A crystal of specified density from crystals of space group P4/mmm that contain molybdenum

The 13 crystals of space group P4/mmm that contain molybdenum are searched for a density of 8.87 g/cm³, within 0.30 g/cm³, by calculating one candidate at a time with PBE in VASP 6.6.1. The candidates, with their known mean atomic mass:

| candidate | mean atomic mass (u) |
|---|---|
| MoTe5 | 122.3 |
| TaMo4 | 113.0 |
| PrMo2 | 110.9 |
| Pr3Mo | 129.7 |
| Mo5Si2 | 76.6 |
| Sc5Mo | 53.5 |
| TiMoGe4 | 72.4 |
| SrMg6Mo | 41.2 |
| HgMo | 148.3 |
| NdMo | 120.1 |
| Ti5MoSi | 51.9 |
| Be4Mo | 26.4 |
| GaMo | 82.8 |

For crystals of space group P4/mmm that contain molybdenum, earlier results link a higher mean atomic mass mostly to a higher density. The search uses this to choose candidates.

The search starts with TiMoGe4, whose density comes out as 7.60 g/cm³. Too low, hence a higher mean atomic mass. GaMo, at 82.8 u, gives 8.92 g/cm³. The value falls inside the tolerance, so the search stops with this crystal.